Problem: find one of 14 crystals of space group I-42m with a minimum direct gap of 0.495 eV, allowing 0.100 eV. Calculations use HSE06 in VASP, one candidate at a time. These calculations start from structures relaxed with r2SCAN.

The table lists the known mean atomic mass of every candidate.

```
candidate	mean atomic mass (u)
GaInAu2S4	88.3
Al3InP4	40.0
Cu2HgSnSe4	95.3
Ga4SbAsP2	67.2
MgCu2SnS4	49.8
Zn2AgBO4	39.2
Al3InSb4	85.4
KLaSn2O6	51.1
ZnBeSi2As4	53.8
BeAg2SnSe4	82.4
Al3InAs4	61.9
Ag2HgGeSe4	100.6
AlGaCu2S4	44.0
GaTlCu2S4	66.2
```

For crystals of space group I-42m, earlier results indicate that the minimum direct gap is mostly smaller where the mean atomic mass is higher. The choice of candidates follows this trend. The first candidate is MgCu2SnS4. Its minimum direct gap comes out as 1.519 eV. This result is too high. A crystal with a higher mean atomic mass is tried next. That is Ga4SbAsP2, with a mean atomic mass of 67.2 u. It gives 1.359 eV. The value exceeds the target, so the choice moves to a higher mean atomic mass. Al3InSb4 (85.4 u) gives 1.673 eV. The rule of thumb fails for Al3InSb4: its result is further from the target. The mean atomic mass does not account for everything, so the search goes on. Since we are above the target, we move to a higher mean atomic mass and try Ag2HgGeSe4, with a mean atomic mass of 100.6 u. This gives 0.514 eV. Since this agrees with the target 0.495 eV, the crystal sought has been found.